We search among 9 crystals of space group I-42m for one whose Grüneisen parameter equals 1.7 to within 0.1. Each candidate is calculated in turn, using PBEsol in VASP. Each candidate's formation energy is available from earlier calculations, and the table that follows sets these values side by side.

| candidate | formation energy (eV/atom) |
|---|---|
| In4SbAs3 | −0.1554 |
| K2HgSnTe4 | −0.5476 |
| InB3P4 | −0.0885 |
| Hf4SiGe3S4 | −1.2005 |
| Al3InP4 | −0.4798 |
| ZnCu2GeSe4 | −0.3380 |
| Al4SbAs3 | −0.3368 |
| Ga4SbAs3 | −0.2512 |
| Rb3NbO8 | −1.4966 |

The choice of candidates is guided by what earlier results show for crystals of space group I-42m, namely that those with a higher formation energy mostly have a smaller Grüneisen parameter.

1. For the first candidate, ZnCu2GeSe4, the Grüneisen parameter is found to be 0.9.
2. Because the last value is too low, the next candidate should have a lower formation energy. Hf4SiGe3S4, at −1.2005 eV/atom, is chosen and yields 1.6.

This is within the tolerance around the target of 1.7, so the crystal sought has been found.